The question is which of 8 crystals of space group I4/mcm has a linear thermal expansion coefficient at 300 K of 18.26 ×10⁻⁶/K, within 0.80 ×10⁻⁶/K. The linear thermal expansion coefficient at 300 K is calculated for one candidate at a time with PET-OMAD-S in UPET.

Earlier calculations provide the formation energy for every candidate. These values are given in the following table.

| candidate | formation energy (eV/atom) |
|---|---|
| Ta2Si | −0.606 |
| KInTe2 | −0.677 |
| KInSe2 | −0.885 |
| Ta2Be | −0.153 |
| Hf2Si | −0.797 |
| Hf2Ge | −0.720 |
| CsInSe2 | −0.903 |
| Al2Cu | −0.170 |

Among crystals of space group I4/mcm, earlier results indicate that a higher formation energy mostly goes with a smaller linear thermal expansion coefficient at 300 K. The search uses this as a guide.

The search starts with KInSe2, for which the calculation gives 35.91 ×10⁻⁶/K.

As the value is too high, a candidate with a higher formation energy is selected, namely Al2Cu, with −0.170 eV/atom. Its result is 18.21 ×10⁻⁶/K.

The result matches the target of 18.26 ×10⁻⁶/K within the tolerance, so this crystal is the one sought, found after two runs.